The aim is to find the strain along [1-100] under uniaxial stress at which NbWSe4 (P-6m2) has a density of 7.846 g/cm³, to within 0.010 g/cm³. The runs use r2SCAN+rVV10 in the unnamed code. Only the settings -4.5, -3, -1.5 and 0 % are available, so the search is limited to these values.

The search opens with a run at 0 %, which gives 7.652 g/cm³. The value so far is too low. Since stretching a crystal usually lowers its density, we move to -3 %, which gives 7.782 g/cm³. Following a straight line through the two latest results, the target should lie near -4.5 %. The run at -4.5 %, the nearest setting, gives 7.843 g/cm³. The result matches the target within the tolerance, so we stop here.